Tuning the minimum optical phonon frequency of Mg7ZnO8 (P2/m) by adjusting the biaxial strain in the (010) plane

Which biaxial strain in the (010) plane gives Mg7ZnO8 (P2/m) a minimum optical phonon frequency of 113 cm⁻¹, within 1 cm⁻¹? To find out, we ran PBE calculations in VASP 6.6.1 at several settings. We were able to run the calculations at -3, -1.5, 0, +1.5 and +3 %, and at no other settings.

Starting at +1.5 %, we obtain 120 cm⁻¹. The value is above the target. Since one run alone does not indicate the direction, we try −1.5 %, which gives 133 cm⁻¹. A straight line through the last two runs reaches the target at about +3.1 %. The nearest available setting is +3 %, which gives 113 cm⁻¹. This lies within the tolerance, which completes the search.